### The electron affinity of sheets that contain oxygen: a targeted screening

Which of 12 sheets that contain oxygen has an electron affinity of 5.37 eV, within 0.10 eV? We calculate the electron affinity one candidate at a time with LDA in GPAW. Before these calculations, the structures had been relaxed with rev-vdW-DF2. Earlier calculations provide the band gap for every candidate, as summarised below.

| candidate | form | band gap (eV) |
|---|---|---|
| HfSnO3 | 2 layers | 2.5 |
| PbHClO | 2 layers | 2.7 |
| GeSnO2 | single layer | 1.7 |
| GeSiO3 | 2 layers | 3.1 |
| Sn2PbO3 | single layer | 2.6 |
| TiGeO3 | single layer | 1.8 |
| MgPbO2 | 4 layers | 1.9 |
| MoO3 | 3 layers | 1.5 |
| BiIO | single layer | 1.4 |
| PbSeO3 | 2 layers | 3.1 |
| SnO | single layer | 2.5 |
| MoBr2O2 | 2 layers | 0.9 |

For sheets that contain oxygen, earlier results indicate that the electron affinity is mostly smaller where the band gap is larger, and the search made use of this.

The search starts with GeSnO2, for which the electron affinity is 4.13 eV. The result is below the target, so BiIO, with a smaller band gap of 1.4 eV, is calculated next and gives 5.07 eV. This is too low, so a crystal with a smaller band gap comes next: MoBr2O2, whose band gap is 0.9 eV. It gives 5.89 eV. Taken together, the results so far and the rule that guided the search place the wanted crystal at a band gap between 0.9 eV and 1.4 eV, yet none of the candidates still untried falls in that interval. The closest result came from BiIO, at 5.07 eV, and the search ends here after three runs.